The search covers 17 crystals of four elements and stops at one whose shear modulus is 122.63 GPa, within 5.00 GPa. Calculations use PET-MAD-S 1.6 in UPET, one candidate per run.

The table below collects the volume per atom of all candidates, as obtained in earlier calculations.

```
candidate,structure,volume per atom (Å³)
MgPb2TeSe2,I4/mmm,28.5
AlGa2PN2,P3m1,13.6
GaInB2Sb4,Cm,24.4
AlGaIn6P8,P1,24.3
SrCaCd4Sb4,P-3m1,29.8
In4Sb2AsP,P-42m,30.8
Ba2Hf2H3N3,P-4m2,14.9
La2MgInAg4,P4/mmm,23.5
Li4MgHg2Ge,R3m,17.6
GaIn3Sb3P,Pmm2,30.9
Mg3Zn2Cd4Se9,Cm,26.5
Zr3HfCN3,Amm2,12.3
ZrTa2Nb3N6,Cm,10.9
AlGaBiN,Pmm2,19.4
Zn4Te2SeS,P3m1,24.8
YScAlN3,P3m1,11.4
GaInCdS4,Ama2,24.8
```

The choice of candidate follows a trend from earlier results for crystals of four elements: where the volume per atom is larger, the shear modulus is mostly lower.

Calculation of MgPb2TeSe2 comes first and gives 17.01 GPa. Too low. The next candidate, AlGa2PN2, has a smaller volume per atom of 13.6 Å³ and gives 72.04 GPa. Since the value is below the target, a crystal with a smaller volume per atom is chosen next. This is YScAlN3, at 11.4 Å³, and it gives 121.63 GPa. This crystal is the one that was looked for, and the search ends after three runs.